The aim here is a density of 10.561 g/cm³ for HgO (P3_221), to within 0.007 g/cm³, by adjusting the strain along [1-100] under uniaxial stress. Each trial is a calculation with PBE+D3(BJ) in VASP 6.6.1. The calculations can only be carried out at a fixed set of settings, namely -0.75, 0, +0.75 and +1.5 %.

The first run, at 0 %, gives 10.614 g/cm³. With the current result too high, physics offers a clear hint: stretching a crystal usually lowers its density. Following that hint, the search moves to +0.75 %, which gives 10.582 g/cm³. A linear estimate from the last two runs puts the target near +1.24 %. The nearest setting we can use is +1.5 %, and it yields 10.548 g/cm³. The target of 10.561 g/cm³ lies between the results for +0.75 % and +1.5 %, two neighbouring settings, but neither of them comes within the tolerance. The closer of the two is +1.5 %, with 10.548 g/cm³. A straight line drawn between the two results would reach the target at about +1.21 %.